## The hunt for a set mean nearest-neighbour distance among crystals of three elements

Calculations with rev-vdW-DF2 in CP2K are made one candidate at a time, to find which of 16 crystals of three elements has a mean nearest-neighbour distance of 3.09 Å, within 0.04 Å. Already on hand for all candidates is the mean atomic mass, given below.

| candidate | structure | mean atomic mass (u) |
|---|---|---|
| ZnCd3S4 | P3m1 | 66.36 |
| TiRuP | P-62m | 59.97 |
| SnSeS | Cm | 76.58 |
| Rb4HgP2 | R-3m | 86.34 |
| NbS2Cl2 | C2/m | 45.59 |
| TiTaN2 | P-6 | 64.21 |
| Bi2Te2Se | R-3m | 150.43 |
| Ba2Bi2Se5 | P-3m1 | 120.83 |
| AlPS4 | P-42c | 31.03 |
| NaSrSb | P-62m | 77.46 |
| Sr2AlPd2 | Fdd2 | 83.01 |
| YAl5N6 | P-3m1 | 25.65 |
| Li2PdSb | F-43m | 60.52 |
| Si3SnC2 | Cm | 37.83 |
| Si3Ge4C | P3m1 | 48.35 |
| HfTaSe4 | P-6m2 | 112.55 |

Earlier results for crystals of three elements show that those with a higher mean atomic mass mostly have a larger mean nearest-neighbour distance as well, which helps guide the choice. Starting with Rb4HgP2, the calculation gives 3.01 Å. Since the value is below the target, HfTaSe4 follows, its mean atomic mass of 112.55 u being higher. It returns 2.65 Å. The rule of thumb fails for HfTaSe4, whose result moves away from the target. Something besides mean atomic mass matters, so more candidates follow. To bring the value up, a crystal with a higher mean atomic mass is chosen: Bi2Te2Se, at 150.43 u. It gives 3.11 Å. This is the crystal the search was looking for, found after three runs.